Setting the share of Sn replaced by Ca to reach a wanted density for SnSe (rock salt)

We want the share of Sn replaced by Ca that brings the density of SnSe (rock salt) to 3.707 g/cm³, with a tolerance of 0.100 g/cm³. To find it, we run calculations with r2SCAN in VASP at several settings. Keep in mind that results can be obtained for 0, 25, 50, 75 and 100 % only, so those are the settings we can check.

As a starting point we take 50 %, which gives 4.900 g/cm³. That is too high. From one run we cannot tell which way to go, so we try 0 % next. It gives 6.006 g/cm³.

Since the last step took us further from the target, we go the other way to 75 %. This gives 4.340 g/cm³. The last step went the right way but not far enough, so we go further to 100 %. This gives 3.767 g/cm³. This is within the tolerance, so the search ends here.